Which of 12 crystals that contain titanium has a density of 6.55 g/cm³, within 0.20 g/cm³? We calculate the density for one candidate at a time, with SevenNet-l3i5 in SevenNet.

Here are the candidates with their mean atomic mass, which is already known.

```
candidate      structure  mean atomic mass (u)
Ti5In2CoN2        I4/mmm                    56
Zr3TiO8            I-42m                    37
LuTiB2O6             R-3                    34
Sr2TiPbO6           I4/m                    53
TiAlBi2O6         P4/mmm                    59
TiPbN2              R-3m                    71
CaZrTi2O6          Fm-3m                    32
ZrTi6TaSi8          Pmm2                    49
TiNbCo8Mo2          P3m1                    67
TiNiSi      half-Heusler                    45
TiTa2Cr2C5        I4/mmm                    57
TiTaCo2Ru2          Imm2                    91
```

The choice follows a trend seen in earlier results for crystals that contain titanium. In these crystals, the density mostly rises with the mean atomic mass. A higher mean atomic mass usually means a higher density.

We start with TiNbCo8Mo2. The result is 9.04 g/cm³.

The result is above the target. We turn to a crystal with a lower mean atomic mass: TiNiSi, at 45 u. Its result is 5.21 g/cm³.

A linear estimate points to a mean atomic mass near 53 u. The nearest remaining candidate is Sr2TiPbO6, with 53 u. Its result is 6.37 g/cm³.

This crystal is the one that was sought, and the search stops.